## The Debye temperature across crystals that contain silicon and a match to the target

Here is how I searched 11 crystals that contain silicon for a Debye temperature of 340.6 K, to within 20.0 K. Each candidate was calculated separately with rigid-ion Morse in LAMMPS.

I already had the volume per atom of every candidate from previous calculations, listed below.

| candidate | structure | volume per atom (Å³) |
|---|---|---|
| TiSi2Ge4SnO16 | Pmm2 | 9.58 |
| SnSiO4 | Pmma | 22.39 |
| Mg2SiO4 | spinel | 9.68 |
| Mg2ZnSiO5 | Cmme | 10.60 |
| Mg3ZnSiGeO8 | P3m1 | 11.01 |
| Mg4SiGe2SnO12 | P1 | 11.22 |
| Zr2TiSiO8 | I-4m2 | 11.64 |
| Si3GeO8 | C2/m | 8.61 |
| SiSn3O8 | C2 | 12.36 |
| Zr2TiSiO8 | Cmm2 | 11.05 |
| MgZnSiO4 | Cm | 11.24 |

I chose with one rule in mind: for crystals that contain silicon, earlier results show the volume per atom and the Debye temperature mostly move in opposite directions, so a larger volume per atom points to a lower Debye temperature.

I started with TiSi2Ge4SnO16, whose Debye temperature came out at 774.1 K. The result exceeded the target, and a candidate with a larger volume per atom was chosen, SnSiO4 at 22.39 Å³. This gave 347.5 K. So this one fits, and I did not need to look further.